Calculations with PBE in VASP 6.6.1 were used to determine the pressure at which TiNi2WSi4 (P2/m) attains a lattice parameter c of 6.867 Å, within 0.005 Å. Within this study, runs can be made at 0, 2, 4 and 8 GPa and at no other setting.

We started at 0 GPa, which gives 6.965 Å. At this stage the result was too high. It is known that pressure usually shortens the lattice parameters, so 4 GPa was chosen next, giving 6.915 Å. The linear estimate from the last two runs is about 7.8 GPa. Choosing the nearest setting, 8 GPa, gives 6.864 Å. No further settings were tried, as this value falls within the tolerance. The search thus required three runs.

All calculations from this search appear in the following table, in the order in which they were run.

```
pressure (GPa)  c (Å)
0               6.965
4               6.915
8               6.864
```